Setting the biaxial strain in the (10-10) plane to get the target mean nearest-neighbour distance for Ta2NbN3 (P-6)

The question was what biaxial strain in the (10-10) plane brings the mean nearest-neighbour distance of Ta2NbN3 (P-6) to 2.066 Å, give or take 0.001 Å. I searched for the answer with PBEsol in Quantum ESPRESSO. Any run I do has to be at one of -2, -1, 0, +1 and +2 %, as no other settings are possible.

I started at 0 % and got 2.073 Å. The value so far was too high. Since stretching a crystal usually moves its atoms apart, I knew which side to go to, and the next run at -1 % gave 2.065 Å. Close enough to the target, so I stopped here. Interpolating between the runs, exactly 2.066 Å would be reached at about -0.88 %.